In this example we search for a value of the strain along [001] under uniaxial stress. At that value, the uniaxial stress of Ca4Bi2O (I4/mmm) should be −1.020 GPa, give or take 0.200 GPa. We use MACE-MPA-0+D3(BJ) in MACE for every run. Only the following settings can be chosen for a run: -3, -1.5, +1.5 and +3 %.

Let us start with +3 %. The result is 1.941 GPa.

The current value is too high. Here the physics helps, since more stretching needs more tensile stress. The next setting is therefore −1.5 %. It gives −0.988 GPa.

This is within the tolerance. So the search stops here.